Setting the biaxial strain in the (100) plane to reach a wanted density for SiGe2Sn (P-4m2)

The task: find the biaxial strain in the (100) plane at which SiGe2Sn (P-4m2) has a density of 4.757 g/cm³, give or take 0.008 g/cm³. Each trial is a SevenNet-l3i5 calculation run in SevenNet. Only the settings -0.75, 0, +0.75 and +1.5 % are open to us, so we work with these.

The first run, at 0 %, gives 4.810 g/cm³.

So far the result is too high. Here it helps that stretching a crystal usually lowers its density. Following that, we move to +1.5 %, which gives 4.732 g/cm³.

Drawing a straight line through the last two points, we expect the target near +1.02 %. We run the closest setting, +0.75 %, and get 4.771 g/cm³.

No setting meets the target. The neighbouring settings +0.75 % and +1.5 % give results on either side of 4.757 g/cm³, yet both miss the tolerance. Of the two, +0.75 % comes closest with 4.771 g/cm³. Drawing a straight line between them, we would expect the target at about +1.02 %.